# Screening of crystals with the zinc-blende structure for a prescribed effective electron mass

Sought is the crystal among 11 crystals with the zinc-blende structure with an effective electron mass of 0.369 mₑ, within 0.010 mₑ. The effective electron mass is calculated one candidate at a time with TPSS in VASP 6.6.1.

Earlier calculations give the following values of minimum direct gap for the candidates.

```
candidate  minimum direct gap (eV)
BAs                            3.3
AlP                            3.5
BN                             9.2
AlAs                           2.2
GaN                            1.6
CdS                            1.2
ZnSe                           1.5
AlN                            4.1
InP                            0.6
GaAs                           0.4
CdSe                           0.7
```

Earlier results for crystals with the zinc-blende structure show that those with a larger minimum direct gap mostly have a larger effective electron mass. This is used to guide the choice of candidates. CdSe is calculated first, giving 0.071 mₑ. Too low. A larger minimum direct gap is chosen next, that of AlN (4.1 eV), which yields 0.365 mₑ. The search among the crystals ends here, since this one fulfils the condition.